The task is to determine the biaxial strain in the (0001) plane at which the density of Al2O3 (R-3c) reaches 3.869 g/cm³, within 0.006 g/cm³. This is addressed by calculations with PET-OMat-S in UPET 0.3.1. Calculations are available only at the following settings: -0.75, 0, +0.75 and +1.5 %.

A first calculation at +0.75 % yields 3.825 g/cm³.

At this stage the result is too low. It is known that stretching a crystal usually lowers its density. The search therefore moves to 0 %, where the value is 3.869 g/cm³.

This is within the tolerance of the target, and the search ends.